**Screening of crystals that contain mercury for a set band gap**

This search looks among 12 crystals that contain mercury for a band gap of 0.530 eV, within 0.050 eV, calculating one candidate at a time with HSE06 in VASP 6.6.1. All calculations start from structures relaxed with PBEsol.

The mean atomic mass of each candidate is already known and is listed below.

```
candidate             structure  mean atomic mass (u)
ZnCd2HgSe3S                  Pm                  95.0
HgCdTe2                      Cm                 142.1
Hg2SeS                      R3m                 128.1
Zn3Hg3TeSe2S3              P31m                  98.3
HgTe                  NiAs type                 164.1
Na2HgSiTeSe3                 Cm                  79.9
Cd4Hg4Te3Se4S               R3m                 123.9
Zn2CdHgTe4                   Cm                 119.3
Zn3Hg3Se5S                 P3m1                 102.1
CsHgBr3        cubic perovskite                 114.6
ZnHgTeSe                   P3m1                 118.1
Cu4Hg2GeSnTe8              Amm2                 116.7
```

Earlier results for crystals that contain mercury show that those with a higher mean atomic mass mostly have a smaller band gap, and this guides the choice.

Starting with HgTe, the band gap comes out as 0.000 eV. Too low. Next comes Hg2SeS, whose mean atomic mass is lower at 128.1 u, and it gives 0.000 eV. Since the result is too low, Zn3Hg3Se5S is chosen for its lower mean atomic mass (102.1 u). It gives 0.500 eV. With the target of 0.530 eV met within the tolerance, this crystal is the one that was looked for.